Using PBEsol in the unnamed code, I calculated the maximum zone-centre phonon frequency without LO shift for one candidate at a time, to find which of 14 crystals that contain hydrogen reaches 1144.9 cm⁻¹ within 100.0 cm⁻¹.

The following table gives the mean nearest-neighbour distance of the candidates, taken from earlier calculations.

\begin{tabular}{lr}
\hline
candidate & mean nearest-neighbour distance (Å) \\
\hline
MgH2SeO5 (C2/c) & 1.48 \\
SrCaH4 (Pmn2\_1) & 2.33 \\
CdSnPbH2 (P3m1) & 2.01 \\
ZnTeH4N2 (P2\_1) & 1.36 \\
ZnH4SN2 (P2\_1) & 1.33 \\
AlHO2 (Pmn2\_1) & 1.36 \\
NaH (rock salt) & 2.40 \\
CaPbH4 (Pmn2\_1) & 2.28 \\
GaHO2 (Pmn2\_1) & 1.38 \\
Ca2AsH (P4/mmm) & 2.52 \\
SnH (P4\_2/mmc) & 2.13 \\
InHO2 (Pmn2\_1) & 1.43 \\
KH (rock salt) & 2.80 \\
Ca4AlGa3Si4H4 (P3m1) & 2.07 \\
\hline
\end{tabular}

Among crystals that contain hydrogen, a larger mean nearest-neighbour distance has mostly gone together with a lower maximum zone-centre phonon frequency without LO shift in earlier results, and this guided the search. The search began with KH, which gave 466.4 cm⁻¹. To bring the value up, the next crystal needed a smaller mean nearest-neighbour distance. I took NaH, with 2.40 Å, and the result was 519.7 cm⁻¹. The result being too low, the next candidate was Ca4AlGa3Si4H4, which has a smaller mean nearest-neighbour distance (2.07 Å). It gave 1223.8 cm⁻¹. This result, 1223.8 cm⁻¹ for Ca4AlGa3Si4H4, is within the tolerance, so the search ended after three runs.